# Finding the pressure that gives CoGe (P2_13) a chosen lattice parameter a

Task: find the pressure at which CoGe (P2_13) has a lattice parameter a of 4.5161 Å, give or take 0.0030 Å. Each run uses r2SCAN+rVV10 in VASP 6.6.1. Only a fixed set of settings is allowed: 0, 2, 4, 6 and 8 GPa.

The first run is at 6 GPa. It gives 4.5295 Å.

So far the value is too high. Since pressure usually shortens the lattice parameters, the search moves to 8 GPa. The result is 4.5159 Å.

This is within the tolerance, so the search ends.